Target: an electron affinity of 1.20 eV, within 0.10 eV. Candidates: 14 films that contain boron. Method: PBE in GPAW 26.7.0, one candidate at a time. The structures used here come from an earlier relaxation with PBEsol. Earlier calculations give the band gap of every candidate. The values are listed below.

| candidate | crystal structure | film | band gap (eV) |
|---|---|---|---|
| B2PN(11-20) | P3m1 | 10.1 Å | 0.441 |
| AlB3As2P2(010) | Cm | 8.5 Å | 0.404 |
| B2SbAs(11-20) | R3m | 8.9 Å | 0.260 |
| GaBSb2(11-20) | P3m1 | 7.9 Å | 0.381 |
| AlGaB2N4(010) | Cm | 4.2 Å | 1.504 |
| LiBeBO3(010) | P-1 | 7.9 Å | 4.516 |
| AlBN2(010) | Pmc2_1 | 5.0 Å | 1.942 |
| BP(110) | – | 10 Å, P at the surface | 0.512 |
| VBS4(100) | I-4 | 5.1 Å | 0.471 |
| BC2N(110) | P222_1 | 5.1 Å | 1.395 |
| GaCu2BS4(100) | I-4 | 12.7 Å | 1.207 |
| InBP2(11-20) | P3m1 | 3.6 Å | 0.869 |
| GaBSbN(11-20) | P3m1 | 3.4 Å | 1.510 |
| Sc2Al3B5N10(11-20) | – | 7 Å, Sc at the surface | 1.878 |

The search relies on a rule for films that contain boron. From earlier results, those with a larger band gap mostly show a smaller electron affinity. First we calculate B2PN(11-20). The electron affinity is 4.10 eV. Too high. We pick a candidate with a larger band gap, AlBN2(010) (1.942 eV). The result is 3.22 eV. The result is above the target. Next is LiBeBO3(010), whose band gap is larger, at 4.516 eV. It gives 1.15 eV. This is the one that was looked for. The search stops after three runs.